Among 12 crystals of four elements, a crystal is sought with an effective electron mass of 0.142 mₑ, within a tolerance of 0.020 mₑ. The effective electron mass of each candidate is calculated in turn with PBE, using VASP. The geometries were not optimised in this step, having previously been relaxed with PBEsol.

The table below lists the minimum direct gap of each candidate, taken from earlier calculations.

```
candidate             minimum direct gap (eV)
CdHgSn2Te4 (Cm)                           0.6
HfZn2SiO6 (R3)                            3.7
Ba3Hf2SnO9 (P-3m1)                        4.5
Li2CdSiSe4 (I-4)                          2.6
Zn3Cd3SeS5 (Cm)                           1.4
SrZnNF (P4/nmm)                           1.4
TiSnPb2O6 (R3m)                           2.7
HfSnPb2O6 (Pmm2)                          2.5
Ba2Ca3As2O2 (I4/mmm)                      1.1
Ba3ZrHf2O9 (P-3m1)                        3.7
Zn2Cd2SeS3 (P3m1)                         0.9
Lu2GaInO6 (P-6m2)                         2.6
```

Previous results for crystals of four elements indicate that the effective electron mass is mostly larger where the minimum direct gap is larger. This relation informs the selection. For HfZn2SiO6, the first candidate, the calculation yields 0.364 mₑ. To lower the result, the search moves to a smaller minimum direct gap, selecting HfSnPb2O6 (2.5 eV). The value obtained is 0.344 mₑ. The result lies above the target. A candidate with a smaller minimum direct gap is therefore selected, namely Zn3Cd3SeS5, at 1.4 eV, and its calculation yields 0.140 mₑ. This crystal is therefore the one sought, and the search ends.